Calculations with PBE in GPAW 26.7.0 are used to locate the thickness of a film with (11-20) faces at which the band gap of ZnS (P6_3mc) equals 2.99 eV to within 0.03 eV. Runs are available only at 3.8, 5.8, 7.7 and 9.6 Å.

A first calculation at 9.6 Å yields 2.47 eV. The starting run, at the edge of the range, returned a value below the target. This leaves settings on a single side. The run with 5.8 Å follows and yields 2.62 eV. Moving on in the same direction to 3.8 Å gives 2.98 eV. The result matches the target of 2.99 eV within the tolerance, so the search stops after three runs.